The minimum direct gap of Hf2SiSnO8 (I-4m2) is to be brought to 5.867 eV, within 0.040 eV, by choice of the biaxial strain in the (100) plane. Runs at several settings are calculated with PBE0@PBE in GPAW. The crystal structures had been relaxed with r2SCAN before these calculations. The runs are restricted to 0, +1.5, +3 and +4.5 %.

A first run at +3 % gives 5.605 eV.

Too low a value is found, but one run does not show the direction. A second run at +1.5 % gives 5.886 eV. This result is accepted, as it falls within the tolerance of the target. The search required two runs.